# A target formation energy among crystals of space group Pmm2 that contain sulfur

The target is a formation energy of -0.249 eV/atom, with a tolerance of 0.030 eV/atom, among 9 crystals of space group Pmm2 that contain sulfur. Each candidate is calculated in turn with MACE-MPA-0+D3(BJ) in MACE. From earlier calculations, the candidates have the following values of the mean nearest-neighbour distance.

| candidate | mean nearest-neighbour distance (Å) |
|---|---|
| Cd4Hg4Te6SeS | 2.72 |
| Hg8Te6SeS | 2.72 |
| W2SeS3 | 2.43 |
| BaTiSO2 | 2.18 |
| Mo2SeS3 | 2.43 |
| WMo3S8 | 2.41 |
| BeCd2HgS4 | 2.31 |
| LiZr2BiS6 | 2.46 |
| W3MoS8 | 2.41 |

The choice of candidates follows a pattern seen in earlier results for crystals of space group Pmm2 that contain sulfur: a larger mean nearest-neighbour distance mostly comes with a higher formation energy.

The search begins with W3MoS8, which gives -0.965 eV/atom.

With the result too low, LiZr2BiS6 follows, having a larger mean nearest-neighbour distance of 2.46 Å. It gives -1.126 eV/atom.

Contrary to the rule of thumb, LiZr2BiS6 took the value further from the target. Clearly mean nearest-neighbour distance does not decide everything, and the search continues. Since the value is below the target, a candidate with a larger mean nearest-neighbour distance is chosen: Cd4Hg4Te6SeS, at 2.72 Å. Its result is -0.262 eV/atom.

Here the search is complete. This is the crystal that matches -0.249 eV/atom.